I look among 8 silicon vacancies in crystals that contain tin for one with a defect formation energy of 2.5 eV within 0.1 eV, calculating each candidate in turn with PBEsol in VASP 6.6.1. For each candidate, the outward shift of the neighbours is available from earlier calculations:

| candidate | crystal structure | defect | mean outward shift of neighbours (Å) |
|---|---|---|---|
| Si11Sn | P-4m2 | Si vacancy (site 6 of 6), cell of 23 atoms | -0.2 |
| Si6GeSn | Pm | Si vacancy (site 2 of 6), cell of 31 atoms | 0.2 |
| Si14GeSn | P-42m | Si vacancy (site 5 of 5), cell of 31 atoms | -0.2 |
| Si4Ge5Sn | R3m | Si vacancy (site 1 of 4), cell of 29 atoms | -0.3 |
| Si7GeSn2 | Imm2 | Si vacancy (site 4 of 7), cell of 29 atoms | -0.6 |
| Si4GeSn3 | P3m1 | Si vacancy (site 3 of 4), cell of 31 atoms | -0.6 |
| Si2GeSn | Pmm2 | Si vacancy (next to 4 Sn), cell of 23 atoms | -0.4 |
| SiSn3C4 | P-43m | Si vacancy, cell of 31 atoms | 0.4 |

In earlier results for silicon vacancies in crystals that contain tin, the defect formation energy mostly rises with the outward shift of the neighbours, so a larger outward shift of the neighbours points to a higher defect formation energy. I picked candidates on that basis.

I start with the Si vacancy in Si7GeSn2, whose defect formation energy comes out at 1.7 eV. The last result falls short, so I turn to the Si vacancy in Si2GeSn, whose outward shift of the neighbours of -0.4 Å is larger. This gives 1.2 eV. Contrary to the rule of thumb, the Si vacancy in Si2GeSn took the value further from the target. The outward shift of the neighbours clearly does not decide everything, and I go on. To bring the value up, I pick the Si vacancy in Si11Sn, with a larger outward shift of the neighbours (-0.2 Å), and get 3.2 eV. A linear estimate from the last two results points to an outward shift of the neighbours near -0.3 Å. The closest remaining candidate is the Si vacancy in Si4Ge5Sn, at -0.3 Å, which gives 2.5 eV. This crystal meets the target of 2.5 eV, which ends the search.